Search among films that contain phosphorus for a given ionisation energy

Using r2SCAN+D3(BJ) in GPAW, candidates from 9 films that contain phosphorus are calculated one after another until one has an ionisation energy of 5.861 eV, within 0.040 eV. Before these calculations, each structure was relaxed with PBE. Known band gap of the candidates, from earlier calculations, is listed below.

```
candidate           crystal structure                    film  band gap (eV)
Al2GaP3(100)                    I-4m2                   7.8 Å           1.69
Ga4SbAsP2(11-20)                    –  8 Å, As at the surface           1.50
GaInAsP(11-20)                   P3m1                   8.3 Å           1.74
Ga3Sb2P(100)                    I-4m2                   4.2 Å           0.84
Al2GaP2N(100)                   I-4m2                   7.3 Å           1.26
Al5Ga5As6P4(11-20)                  –  10 Å, P at the surface           1.15
Na2InCuP2(001)                      –  7 Å, Na at the surface           0.46
AlGaTlP3(010)                    Imm2                   6.0 Å           0.60
B6P(0001)                        R-3m                   7.9 Å           1.47
```

Among films that contain phosphorus, a larger band gap has mostly gone with a higher ionisation energy in earlier results, and the choice follows this. Calculated first, Na2InCuP2(001) has an ionisation energy of 2.252 eV. Below the target. A larger band gap is tried with Al2GaP3(100) (1.69 eV), which gives 5.926 eV. Too high. Next comes Ga4SbAsP2(11-20), with a smaller band gap of 1.50 eV, giving 5.406 eV. After three runs, the search stops without a result. The results so far and the rule behind the search put the band gap of the wanted crystal between 1.50 eV and 1.69 eV. No untried candidate lies in that range. The closest result was Al2GaP3(100), with 5.926 eV.